The task: find, among 9 crystals of two elements, one with a minimum direct gap of 3.2 eV, to within 0.1 eV. Each candidate is calculated separately with SCAN in VASP. The crystal structures were relaxed beforehand with PBEsol. Known in advance: the mean atomic mass of each candidate. Here it is:

| candidate | structure | mean atomic mass (u) |
|---|---|---|
| ZnSe | zinc blende | 72.2 |
| Ge3N4 | P6_3/m | 39.1 |
| Si4Ge | R-3m | 37.0 |
| Sb2O3 | Pccn | 58.3 |
| SnO2 | P3_221 | 50.2 |
| HfSe2 | rutile | 112.1 |
| As2O3 | Pccn | 39.6 |
| TeO2 | P4_32_12 | 53.2 |
| AlN | rock salt | 20.5 |

Among crystals of two elements, earlier results link mean atomic mass and minimum direct gap: those with a higher mean atomic mass mostly have a smaller minimum direct gap. This helps us pick. We start with Sb2O3. The result is 2.3 eV. The result is below the target. Next: a crystal with a lower mean atomic mass, namely As2O3 (39.6 u). Result: 3.2 eV. The result is within the tolerance of the target. We have found the crystal.